Which of the 11 crystals with the rock-salt structure has a lattice parameter a of 5.86 Å, give or take 0.09 Å? I checked one candidate at a time with MACE-MPA-0+D3(BJ) calculations in MACE.

The table gives the mean atomic mass, known beforehand, for each candidate.

| candidate | mean atomic mass (u) |
|---|---|
| KCl | 37 |
| CsI | 130 |
| MgS | 28 |
| MgSe | 52 |
| CaO | 28 |
| CaTe | 84 |
| YN | 51 |
| SrTe | 108 |
| CaSe | 60 |
| CsBr | 106 |
| RbH | 43 |

To choose, I relied on what earlier results show for crystals with the rock-salt structure: where the mean atomic mass is higher, the lattice parameter a is mostly larger too.

1. I started with CaO, which gave 4.79 Å.
2. With the result too low, CaSe came next because of its higher mean atomic mass (60 u). It gave 5.89 Å.

Since this is within the tolerance, this crystal is the answer, found after two runs.